Aim: find the biaxial strain in the (001) plane at which Cs2BrCl (P4/mmm) has a volume per atom of 37.180 Å³, within 0.100 Å³, using PBEsol in GPAW. Runs are possible only at 0, +1.2, +2.4 and +3.6 %.

The first run, at 0 %, gives 35.895 Å³. The value so far is too low. Since stretching a crystal usually gives it more volume, the next run uses +1.2 %, which gives 36.552 Å³.

From the last two runs, a straight line points to about +2.3 %. Running at the nearest setting, +2.4 %, gives 37.237 Å³. This meets the target of 37.180 Å³ within tolerance, and no further runs are needed.